**Search among crystals of space group Pmm2 for a given net spin moment per atom**

Question: which of the 12 crystals of space group Pmm2 has a net spin moment per atom of 0.7 μB, within 0.1 μB? The net spin moment per atom is calculated with r2SCAN in VASP 6.6.1, one candidate at a time. The geometries used here come from a relaxation with PBEsol. For each candidate, the density of states near the Fermi level is already available from earlier calculations:

```
candidate    DOS within 0.2 eV of the Fermi level (states/eV per atom)
ScTiSb2O6                                                          0.2
CoCu4Ag3                                                           0.3
MgVPBr                                                             0.4
KVSeO                                                              0.3
Mn2Co3Ni3                                                          0.7
Co6RhRu                                                            0.9
MnFeCo2Pd4                                                         0.6
TiAlSb2O6                                                          0.1
CoAg3                                                              0.4
MnFeCo2Pt4                                                         0.5
MnFeCo2Ni4                                                         0.6
Fe2Ni2PdPt3                                                        0.6
```

The choice is guided by earlier results for crystals of space group Pmm2, in which those with a higher density of states near the Fermi level mostly also have a larger net spin moment per atom.

Starting with MnFeCo2Pd4, the net spin moment per atom comes out as 1.5 μB. Too high, so a crystal with a lower density of states near the Fermi level is next: CoCu4Ag3, with density of states near the Fermi level 0.3 states/eV per atom. It gives 0.2 μB. The result falls short of the target. Next: MnFeCo2Pt4, whose density of states near the Fermi level is higher (0.5 states/eV per atom). Result: 1.5 μB. Too high. Next candidate, lower in density of states near the Fermi level: MgVPBr (0.4 states/eV per atom), with 0.7 μB. This meets the target of 0.7 μB, so the search ends with this crystal.